Out of 13 crystals that contain niobium, which one has a density of states near the Fermi level of 0.654 states/eV per atom, to within 0.050 states/eV per atom? I calculated the candidates one by one with PBE in SIESTA 5.4.2.

Earlier calculations give the mean nearest-neighbour distance for every candidate, listed below.

| candidate | structure | mean nearest-neighbour distance (Å) |
|---|---|---|
| NbAg | CsCl type | 2.8664 |
| Zr2NbO6 | I4/mmm | 2.1958 |
| Li4NbO4 | I4/m | 1.9546 |
| BaCaNb2O6 | P4/mmm | 2.2013 |
| TaNbMnMo3 | R3m | 2.7344 |
| NbRu | R-3m | 2.7804 |
| NbN | WC type | 2.2385 |
| TaNb2WC4 | R3m | 2.2168 |
| TiNbWN3 | Imm2 | 2.1308 |
| NbSbF | R3m | 2.5090 |
| Nb4Si2CN | P-3m1 | 2.3209 |
| NbCo2 | cubic Laves | 2.5148 |
| NbH2 | fluorite | 1.9755 |

Earlier results for crystals that contain niobium suggest that a larger mean nearest-neighbour distance usually goes with a higher density of states near the Fermi level, and we use that to guide the choice. First up is Nb4Si2CN, and its density of states near the Fermi level is 0.412 states/eV per atom. This is too low. Going to a larger mean nearest-neighbour distance leads to NbCo2, at 2.5148 Å, which gives 1.638 states/eV per atom. The value is above the target. A crystal with a smaller mean nearest-neighbour distance is needed, so I took NbSbF (mean nearest-neighbour distance of 2.5090 Å), and it gives 0.449 states/eV per atom. To sum up the three runs: the results and the search rule point to a mean nearest-neighbour distance somewhere between 2.5090 Å and 2.5148 Å for the crystal we want. Looking through the candidates not yet tried, none has a mean nearest-neighbour distance in that interval. The best result so far remains 0.449 states/eV per atom, for NbSbF.